## Finding the strain along [0001] under uniaxial stress at which SnSe2 (CdI2 type) reaches a target volume per atom

The volume per atom of SnSe2 (CdI2 type) depends on the strain along [0001] under uniaxial stress. Runs with PBE+D3(BJ) in CP2K are used to find where it comes to 25.4 Å³, within 0.1 Å³. Runs can only be done at -2.25, -1.5, -0.75 and 0 %. Nothing in between is available.

The first run, at 0 %, gives 25.8 Å³. We know that stretching a crystal usually gives it more volume. With the value so far too high, the next setting to try is -0.75 %. It gives 25.7 Å³.

Not far enough yet, so the search moves on to -2.25 %, which gives 25.4 Å³. That is close enough to the target of 25.4 Å³, so the search stops here after three runs.